Using LDA in VASP 6.6.1, we searched for the pressure giving a change in volume per atom of -1.95 % for BeSe (NiAs type), to within 0.20 %. Only the settings 2, 4, 6 and 8 GPa were accessible to the calculations.

The search began at 4 GPa, with a result of -3.67 %.

The value was below the target, and the direction was not yet known, so we tried 8 GPa next. This gave -6.77 %.

A straight line through the last two runs reached the target at about 1.8 GPa. The nearest available setting was 2 GPa, which gave -1.92 %.

That result lay close enough to the target of -1.95 %, so no further runs were made.